The search covers 10 films that contain tungsten and looks for a density of states near the Fermi level of 0.57 states/eV per atom ± 0.03 states/eV per atom. Each candidate gets its own PBE calculation in VASP. Earlier calculations give the mean nearest-neighbour distance of each candidate:

| candidate | crystal structure | film | mean nearest-neighbour distance (Å) |
|---|---|---|---|
| WP(100) | Pnma | 11.4 Å | 2.46 |
| HfW(100) | Cmmm | 11.7 Å | 2.78 |
| WSiGe(100) | I4mm | 4.9 Å | 2.53 |
| Hf3V2W5C5(11-20) | – | 8 Å, V at the surface | 2.09 |
| NbW2Mo3(010) | Cmm2 | 4.5 Å | 2.57 |
| HfWN2(11-20) | P-6m2 | 7.4 Å | 2.12 |
| WMo(100) | Cmmm | 7.9 Å | 2.67 |
| MgW(100) | Cmmm | 8.4 Å | 2.70 |
| TiWO4(100) | I-4m2 | 5.9 Å | 1.87 |
| W2Mo(010) | Fmmm | 9.0 Å | 2.69 |

Among films that contain tungsten, earlier results show that a larger mean nearest-neighbour distance mostly goes with a higher density of states near the Fermi level. This guides the choice.

We start with NbW2Mo3(010). Its density of states near the Fermi level comes out as 1.09 states/eV per atom. Since the value is too high, we choose Hf3V2W5C5(11-20), whose mean nearest-neighbour distance is smaller at 2.09 Å. Its result is 0.74 states/eV per atom. The value is too high. Next comes TiWO4(100), with a smaller mean nearest-neighbour distance of 1.87 Å, and it gives 0.56 states/eV per atom. The value falls within the tolerance, which makes this the crystal the search looks for.